### How to find the biaxial strain in the (0001) plane that gives SnSeS (P6_3mc) a wanted band gap

At which biaxial strain in the (0001) plane does the band gap of SnSeS (P6_3mc) reach 0.60 eV, within 0.01 eV? We answer this with calculations using PBE+D3(BJ) in GPAW 26.7.0. Runs are available at -0.8, 0, +0.8 and +1.6 % and at no other settings.

A first calculation at 0 % yields 0.57 eV. Since the value is too low and one run gives no direction, we probe at −0.8 %. This gives 0.60 eV. That is within the tolerance, and no further runs are needed.